Using PBE in VASP 6.6.1, I look for the strain along [100] under uniaxial stress at which the density of Ge2SiN4 (I-42d) equals 4.92 g/cm³, within 0.01 g/cm³. I can only run the calculations at -3, -1.5, 0, +1.5 and +3 %, so the answer must be picked from these settings.

At 0 %, the first result is 4.97 g/cm³. With the value too high, I look at what we know: stretching a crystal usually lowers its density. This points me to +1.5 %, and that run gives 4.94 g/cm³. According to a linear estimate from the last two runs, about +2.5 % should hit the target. The nearest available choice is +3 %. It yields 4.92 g/cm³. The result lies within the tolerance, so I am done after three runs.